## On the choice of biaxial strain in the (0001) plane for a specified mean nearest-neighbour distance in Mo4Se7S (P3m1)

The question is at which biaxial strain in the (0001) plane the mean nearest-neighbour distance of Mo4Se7S (P3m1) reaches 2.5250 Å, within 0.0010 Å. It is answered by calculations with rev-vdW-DF2 in VASP. At settings other than -2, -1, 0, +1 and +2 %, no runs could be done.

A first run is made at 0 %. It gives 2.5187 Å. The current result is too low, and stretching a crystal usually moves its atoms apart. This fixes the side on which the next setting is chosen. At +2 % the calculation gives 2.5329 Å. A straight line fitted through the two latest points meets the target near +0.9 %. The closest setting available, +1 %, yields 2.5256 Å. With this value the tolerance is met, and the search is complete.